To identify which of 9 films that contain nitrogen has an ionisation energy of 3.9 eV within 0.1 eV, we compute the ionisation energy of individual candidates sequentially with LDA in CP2K 2026.2. Prior to these calculations, all structures had been relaxed using PBEsol.

For each candidate, the band gap has been determined in earlier calculations. These values are collected below.

| candidate | crystal structure | film | band gap (eV) |
|---|---|---|---|
| Sc3AlN4(010) | C2/m | 4.6 Å | 0.30 |
| Sc2InN3(110) | I4/mmm | 9.1 Å | 1.13 |
| Sc3In2N5(110) | I4/mmm | 6.8 Å | 0.73 |
| Sc3AlInN5(110) | I4mm | 6.7 Å | 0.96 |
| AlBN2(010) | Pmc2_1 | 5.0 Å | 2.00 |
| AlN(11-20) | wurtzite | 9.3 Å | 3.10 |
| NaN3(100) | C2/m | 14.8 Å | 4.01 |
| YScAlN3(11-20) | P3m1 | 6.4 Å | 1.31 |
| TiSiN2O(010) | Cc | 5.8 Å | 1.94 |

Earlier results for films that contain nitrogen show that those with a larger band gap mostly also have a higher ionisation energy. This tendency guides the choice of candidates.

The initial candidate, AlN(11-20), returns an ionisation energy of 6.1 eV. With the result too high, Sc3AlN4(010) is selected for its smaller band gap (0.30 eV). Its calculated value is 3.9 eV. Accordingly, this is the crystal in question, and the search ends here.